Calculations with LDA in ABINIT are used to answer one question: at which strain along [111] under uniaxial stress does MgO (rock salt) reach a minimum direct gap of 4.45 eV, within 0.02 eV? The crystal structures were relaxed beforehand with PBEsol, a different method from the one used for these values. Runs can only be made at 0, +1, +2 and +3 %.

The first run, at 0 %, gives 4.71 eV. The first setting tried was the outermost one available. The value it produced was too high. Only one direction is left open. The next run uses +1 % and returns 4.61 eV. A straight line through the last two runs reaches the target at about +2.6 %. The nearest available setting is +3 %, which gives 4.39 eV. The last two runs define a straight line. It meets the target at about +2.5 %, so we take the nearest setting, +2 %. The result is 4.50 eV. The search ends without a match. The results for +2 % and +3 % bracket 4.45 eV, yet neither falls within the tolerance. We keep +2 % as the closest, at 4.50 eV. A linear estimate places the target near +2.5 %.